**Adjusting the share of Mo replaced by W to set the formation energy of TiMo3Ge8 (Pm)**

The aim was to find the share of Mo replaced by W that brings the formation energy of TiMo3Ge8 (Pm) to -0.13 eV/atom, within a tolerance of 0.01 eV/atom, on the basis of PBEsol calculations carried out in Quantum ESPRESSO 7.5. Runs can be carried out only at 0, 33.3, 66.7 and 100 %, with no intermediate settings.

A first calculation at 0 % gives a value of -0.27 eV/atom. With the first run placed at one end of the range of settings and its result too low, all remaining candidates lie on a single side. Among them, 66.7 % comes next, and it gives -0.18 eV/atom. This moves toward the target without reaching it, and the next run, further on at 100 %, yields -0.13 eV/atom. Since this is within the tolerance, the search is complete after three runs.

Each of the runs mentioned above appears in the table below, which preserves the order of execution.

```
share replaced (%)  formation energy (eV/atom)
0                                        -0.27
66.7                                     -0.18
100                                      -0.13
```